This search looks for the biaxial strain in the (0001) plane that gives FeRuBi2O6 (R3) a mean nearest-neighbour distance of 2.091 Å, to within 0.001 Å. Each run is a PBE calculation in VASP. Runs can be made at -1.6, -0.8, 0, +0.8 and +1.6 % only.

A first calculation at 0 % yields 2.088 Å. The result so far was too low. Since stretching a crystal usually moves its atoms apart, the next run used +0.8 %. It gave 2.093 Å. The search ended without a suitable setting. The settings 0 % and +0.8 % are neighbours, and the target lies between their results. Neither result is within the tolerance. The closest is +0.8 %, with 2.093 Å. Linear interpolation places the target of 2.091 Å at about +0.48 %.